We searched 11 crystals that contain scandium for one with a mean nearest-neighbour distance of 2.9725 Å, to within 0.0300 Å. Candidates were calculated one after the other with r2SCAN in VASP. We list below the mean atomic mass of all candidates, which is known beforehand.

```
candidate	mean atomic mass (u)
ScInB2S6 (R-3)	37
ScGa3C3 (P-6m2)	41
LaYSc2O6 (Cm)	41
ScGeBiTe4 (Cmme)	120
Sc2AlGa4InAs8 (Pm)	69
Sc2AlIn3N6 (Pm)	45
Sc2BN3 (P-3m1)	24
YScGa2N4 (Cmmm)	41
ScInAg2S4 (I-4)	63
ScAlCdTe4 (I-4)	99
Sc3AlN (Pm-3m)	35
```

For crystals that contain scandium, earlier results indicate that the mean nearest-neighbour distance is mostly larger where the mean atomic mass is higher. The choice of candidates follows this trend.

Starting with ScInAg2S4, we obtain a mean nearest-neighbour distance of 2.4848 Å. Too low a value calls for a higher mean atomic mass. The next candidate is ScGeBiTe4, at 120 u, and it gives 2.9632 Å. This crystal satisfies the target of 2.9725 Å, which ends the search.